We set out to find which share of Te replaced by Se gives TaMoTe4 (single layer) a lattice parameter b of 5.902 Å, within 0.010 Å, by calculating with PBEsol in GPAW. The calculations can only be run at a fixed set of settings, however: 0, 25, 50, 75 and 100 %.

The first run, at 100 %, gives 5.812 Å.

The search began at an extreme setting, and the result came out too low. That leaves settings on one side only. Trying 75 % next gives 5.903 Å. That lies within the tolerance, and no further runs are needed.